The question was which strain along [100] under uniaxial stress gave Na2O (Pnma) a volume per atom of 13.77 Å³, within 0.01 Å³. It was answered with calculations using PBE in the unnamed plane-wave code. Calculations could be carried out only at 0, +1, +2 and +3 %.

Starting at 0 %, the calculated value was 13.70 Å³. The current value was too low, and stretching a crystal usually gives it more volume. Accordingly, +2 % was chosen as the next setting. Its run gave 13.84 Å³.

A linear estimate from the last two runs put the target at about +1.0 %, so the next run was made at the nearest available setting, +1 %. It gave 13.77 Å³. This was within the tolerance of the target, and the search ended after three runs.

For reference, the runs described above are listed below in the order in which they were made.

| strain (%) | volume per atom (Å³) |
|---|---|
| 0 | 13.70 |
| 2 | 13.84 |
| 1 | 13.77 |